We look for a crystal among 11 crystals of space group C2/m with a volume per atom of 9.964 Å³. A result within 0.500 Å³ counts. Each candidate is calculated on its own with PBE in CP2K. The table below gives the known mean atomic mass of every candidate.

| candidate | mean atomic mass (u) |
|---|---|
| Na2AlCoO4 | 24.49 |
| Ti2V2WMo | 79.57 |
| ScInN2 | 46.95 |
| LaAlO3 | 42.78 |
| Y2Re4Si2BC | 100.16 |
| ZrSi3O8 | 25.29 |
| LuScN2 | 61.98 |
| WSi2GeO8 | 36.72 |
| Li3Al2Sb2 | 45.47 |
| Mg4ZrTiO8 | 26.02 |
| Pb6SeS5 | 123.54 |

I used a trend from earlier results for crystals of space group C2/m. In these, a higher mean atomic mass mostly comes with a larger volume per atom. First we calculate Ti2V2WMo. It gives 16.046 Å³. Since the result is too high, we look for a lower mean atomic mass. Li3Al2Sb2 has 45.47 u. Its result is 21.762 Å³. The result for Li3Al2Sb2 moved away from the target. This goes against the rule of thumb. So mean atomic mass is not all that counts. We continue the search. Since the result is too high, we look for a lower mean atomic mass. Na2AlCoO4 has 24.49 u. Its result is 9.747 Å³. This is within the tolerance of the target. So this is the crystal we were looking for.